Which of the 14 crystals of space group Pm that contain selenium has a formation energy of −0.42 eV/atom, give or take 0.02 eV/atom? I checked one candidate at a time with r2SCAN calculations in GPAW.

The mean atomic mass was already known for every candidate, as listed below.

| candidate | mean atomic mass (u) |
|---|---|
| Nb2Mo2Se3S3 | 71 |
| Zn4TeSeS2 | 67 |
| Mg3Zn2Cd3Se8 | 73 |
| Mg3ZnCd4Te5Se3 | 91 |
| Mg3ZnSeS3 | 39 |
| Hg2Pb6Se5S3 | 133 |
| Mg4Cd4Te5Se3 | 89 |
| Pt2Te3Se | 142 |
| Cd10Te3Se5S2 | 98 |
| Cd2Pb6Se5S3 | 122 |
| Cd4SeS3 | 78 |
| MgZn3SeS3 | 49 |
| Zn2SeS | 60 |
| Cd10Te8SeS | 113 |

Among crystals of space group Pm that contain selenium, a higher mean atomic mass has mostly gone with a higher formation energy in earlier results. That steered which candidate I picked next.

First up was Cd10Te8SeS, with a result of −0.59 eV/atom. That is too low, so the next candidate needed a higher mean atomic mass: Hg2Pb6Se5S3, with 133 u. It gave −0.55 eV/atom. Since the result was too low, I moved to a crystal with a higher mean atomic mass, Pt2Te3Se (142 u), and got −0.43 eV/atom. Since this is within the tolerance, this crystal is the answer, found after three runs.